**Share of Sn replaced by Ge and the lattice parameter b of SnSe (Pnma)**

This section asks one question. What share of Sn replaced by Ge gives SnSe (Pnma) a lattice parameter b of 4.2177 Å, within 0.0200 Å? Runs with rev-vdW-DF2 in Quantum ESPRESSO settle it. We can compute results at 0, 25, 62.5, 87.5 and 100 %, and at no other setting.

We start at 62.5 %. The result is 4.0018 Å.

This lies below the target. To learn which way to go, a second run follows at 87.5 %. It yields 3.9311 Å.

The last step went the wrong way. So the next run is at 25 %, on the other side. It gives 4.1360 Å.

Drawing a straight line through the last two results gives about 0 %. The run at 0 %, the nearest setting, yields 4.2055 Å.

This is close enough to the target of 4.2177 Å. The search stops here.